The aim is to find which of 8 crystals with the wurtzite structure has a Debye temperature of 154.04 K, within 10.00 K. The Debye temperature is calculated for one candidate at a time, with RPBE in SIESTA 5.4.2. The table below gives the known mean atomic mass for every candidate.

```
candidate  mean atomic mass (u)
MgTe                      75.95
ZnTe                      96.49
GaAs                      72.32
GaN                       41.87
HgTe                     164.09
CdTe                     120.00
GaP                       50.35
HfN                       96.25
```

The choice of candidates rests on earlier results for crystals with the wurtzite structure. In these, the Debye temperature is mostly lower where the mean atomic mass is higher.

The first candidate, GaP, gives 415.58 K.

Since the result is too high, CdTe is chosen next for its higher mean atomic mass of 120.00 u. It yields 152.37 K.

The result meets the target of 154.04 K within the tolerance. This crystal is the one sought, and the search ends after two runs.